# A step-by-step screen of crystals that contain strontium for a wanted density

Suppose we need a crystal with a density of 4.27 g/cm³, within 0.09 g/cm³, and we have 11 crystals that contain strontium to choose from. The density is calculated with HSE06 in the unnamed plane-wave code, one candidate at a time.

For each candidate the mean atomic mass is known in advance, as the following table shows.

```
candidate	mean atomic mass (u)
SrTiO3 (R3m)	36.7
SrF2 (fluorite)	41.9
SrCaF4 (P4/nmm)	33.9
SrSnO3 (I4/mcm)	50.9
SrTaO3 (I4/mcm)	63.3
SrSiO3 (cubic perovskite)	32.7
Sr2MgCd3Bi2Sb2 (Cm)	119.8
SrSc2ZrO6 (P4/mmm)	36.5
SrSc2TiO6 (P4/mmm)	32.1
SrRuO3 (I4/mcm)	47.3
Sr2TiSnO6 (I4/m)	43.8
```

Earlier work on crystals that contain strontium shows a trend that helps here, since a higher mean atomic mass tends to come with a higher density. Following this trend, we can pick the next candidate more sensibly.

We begin with SrTaO3, whose density comes out as 8.07 g/cm³.

Since the result is too high, the next candidate should have a lower mean atomic mass. SrSiO3, at 32.7 u, gives 5.60 g/cm³.

The result is too high. Following our rule, we turn to SrSc2TiO6, which has a lower mean atomic mass of 32.1 u, and obtain 4.31 g/cm³.

So this is the crystal we were looking for, with a result close enough to 4.27 g/cm³. The search took three runs.